The pressure at which the lattice parameter c of Ti3SnPb2O9 (P4/mmm) comes to 11.85 Å, within 0.01 Å, is sought. Calculations were performed with MACE-MPA-0 in MACE 0.3.16. No settings other than 0, 2, 4 and 8 GPa were considered in the calculations.

The value obtained in the first run, at 0 GPa, is 11.90 Å. The next run used 4 GPa, which gave 11.81 Å. This setting was chosen on the side indicated by physics, since pressure usually shortens the lattice parameters and the preceding value was too high.

The target is estimated at about 2.2 GPa by a straight line through the two latest runs. The nearest setting that can be used is 2 GPa, and it gives 11.85 Å. The deviation from the target is within the tolerance. The search was therefore closed.